We looked for the strain along [001] under uniaxial stress at which the volume per atom of AlGaIn2N4 (Pm) comes to 13.269 Å³, allowing a tolerance of 0.010 Å³. Each run used PBEsol in VASP. Bear in mind that we can only look at -2, -1, 0, +1 and +2 %, since those are the settings for which runs can be done here.

A first calculation at 0 % yields 13.144 Å³.

The value so far is too low. Since stretching a crystal usually gives it more volume, the next setting to try is +1 %, which gives 13.205 Å³.

A straight line through the last two runs reaches the target at about +2.0 %. The nearest available setting is +2 %, which gives 13.267 Å³.

This is within the tolerance of the target, so the search stops here after three runs.